The density of HfMoCN (P3m1) as a function of the biaxial strain in the (0001) plane

Using SIESTA with WC, we search for the biaxial strain in the (0001) plane at which the density of HfMoCN (P3m1) equals 11.60 g/cm³ to within 0.05 g/cm³. For this question, results are available only for -1.5, 0, +1.5 and +3 %.

A first run at 0 % gives a value of 11.51 g/cm³. We know that stretching a crystal usually lowers its density. With the current value too low, this points to -1.5 % as the next setting, and the run there gives 11.77 g/cm³. Since the neighbouring settings -1.5 % and 0 % give results on either side of the target of 11.60 g/cm³, and both fall outside the tolerance, the search cannot succeed with the settings available. The nearer result belongs to 0 %, at 11.51 g/cm³. Linear interpolation between the two suggests a setting of about -0.5 %.